# Crystals of space group Cmmm that contain silicon: which one has the wanted Fermi velocity

We look for a Fermi velocity of 5.37 ×10⁵ m/s, within 0.20 ×10⁵ m/s, among 13 crystals of space group Cmmm that contain silicon. One crystal is calculated at a time. The method is PBE, and the program is GPAW. The mean atomic mass is already known for each candidate. It is listed below.

```
candidate  mean atomic mass (u)
WSi                      105.96
TaNbSi2                   82.51
NbVSi2                    50.00
HfSi                     103.29
ZrSi                      59.65
ZrTaSi2                   82.09
HfTaSi2                  103.90
HfTiSi2                   70.63
ZrHfSi2                   81.47
TiTaSi2                   71.25
TiVSi2                    38.74
TaSi                     104.52
ZrVSi2                    49.58
```

Earlier results for crystals of space group Cmmm that contain silicon show a trend. Those with a higher mean atomic mass mostly have a higher Fermi velocity. This trend guides the choice of candidates. First, ZrSi is calculated. It gives 4.29 ×10⁵ m/s. This lies below the target. Next is TiTaSi2, whose mean atomic mass is higher, at 71.25 u. Its result is 4.62 ×10⁵ m/s. A linear estimate from the last two results points to a mean atomic mass near 97.61 u. The closest remaining candidate is HfSi (103.29 u). Its result is 4.98 ×10⁵ m/s. The value is too low. The next crystal, WSi, has a higher mean atomic mass of 105.96 u. The result is 7.81 ×10⁵ m/s. The result is above the target. The next candidate should have a lower mean atomic mass. That is HfTaSi2, at 103.90 u, which gives 5.24 ×10⁵ m/s. This crystal is the one that was searched for.